The question addressed is at which biaxial strain in the (0001) plane the minimum direct gap of ZrTiPb2O6 (R3m) comes to 2.616 eV, within 0.007 eV. It is answered with PBEsol calculations in VASP 6.6.1. No settings other than -1.6, -0.8, 0, +0.8 and +1.6 % can be used for runs.

The search is started at 0 %, where 2.708 eV is obtained. This is too high, and one run does not show which way to go, so a second run is made at -0.8 %. It gives 2.748 eV. By linear estimate, the target should be reached at about +1.84 %. The next run is therefore made at +1.6 %, which gives 2.616 eV. This lies within the tolerance of the target, and the search is stopped here.